## Adjusting pressure to reach a target mean nearest-neighbour distance in Ga5As3N2 (Imm2)

For Ga5As3N2 (Imm2), we look for the pressure that gives a mean nearest-neighbour distance of 2.098 Å within 0.005 Å. The mean nearest-neighbour distance is calculated with LDA, using SIESTA 5.4.2. For this question, the set of allowed settings is fixed: 0, 3, 6 and 12 GPa.

Run 1 is at 0 GPa and gives 2.132 Å.

At this point the result is too high. It is known that pressure usually brings the atoms closer together. Applying this, the next setting is 6 GPa, and the run gives 2.108 Å.

The result moved toward the target but did not reach it. So we go further, to 12 GPa, and get 2.084 Å.

Settings 6 GPa and 12 GPa bracket the target of 2.098 Å, yet both results lie outside the tolerance, and no setting exists between them. The best available result is therefore 2.108 Å, obtained with 6 GPa. Drawing a straight line between the two results gives about 8.5 GPa as the point where the target would be reached.